Target: a volume per atom of 29.998 Å³ ± 0.030 Å³ for Sb4Te5Se (R-3m). Runs with LDA in CP2K 2026.2 vary the biaxial strain in the (001) plane until the target is met. Runs are possible only at -2.25, -1.5, -0.75 and 0 %.

At 0 %, the first result is 30.401 Å³.

The current result is too high. It is known that stretching a crystal usually gives it more volume. This points to −0.75 %, which gives 30.190 Å³.

The linear estimate from the last two runs is about −1.43 %. We run at −1.5 %, the closest available setting, and get 29.981 Å³.

The result is close enough to the target of 29.998 Å³. The search stops here.